## Finding the biaxial strain in the (0001) plane that gives GeS (R3m) a wanted mean nearest-neighbour distance

We look for the biaxial strain in the (0001) plane that brings the mean nearest-neighbour distance of GeS (R3m) to 2.533 Å, allowing a deviation of 0.002 Å. The runs are LDA calculations carried out in VASP. Here the available settings are -1.5, -0.75, 0, +0.75 and +1.5 %, and results exist for no others.

Starting at -1.5 %, the result is 2.522 Å. We know that stretching a crystal usually moves its atoms apart. With the value so far too low, this tells us to continue with 0 %, and that run yields 2.546 Å. A linear estimate based on the last two runs gives about -0.81 %. The nearest possible setting, -0.75 %, yields 2.534 Å. This is within the tolerance, so the search ends here after three runs.